The task was to identify, among 11 crystals of two elements, a crystal with a transverse speed of sound of 3.796 km/s ± 0.200 km/s. I calculated candidates one by one using LDA in SIESTA 5.4.2.

For every candidate, the mean atomic mass was known beforehand. It is listed below.

```
candidate	structure	mean atomic mass (u)
Li2O	antifluorite	10
MgO	rock salt	20
MgS	rock salt	28
ZnS	zinc blende	49
SnBi	rock salt	164
CoSi2	I4/mmm	38
Co3N4	Fd-3m	33
MgAu3	Cu3Au type	154
PdTe	NiAs type	117
AuPd	P4/mmm	152
YZn	R-3m	77
```

Among crystals of two elements, earlier results indicate that a higher mean atomic mass usually comes with a lower transverse speed of sound. This tells me which candidate to try. I began with MgAu3, whose transverse speed of sound I calculated as 1.460 km/s. The result is below the target. Next came YZn, with a lower mean atomic mass of 77 u, which gave 1.889 km/s. To bring the value up, I picked MgO, with a lower mean atomic mass (20 u), and got 6.120 km/s. From a straight line through the last two results, the target lies at a mean atomic mass of about 51 u. The run for ZnS, the nearest remaining candidate at 49 u, gave 2.842 km/s. The two latest results, joined by a straight line, point to a mean atomic mass of roughly 41 u. I chose CoSi2, whose mean atomic mass of 38 u is closest, and got 3.911 km/s. This is the crystal the search was meant to find, and no further candidates need checking.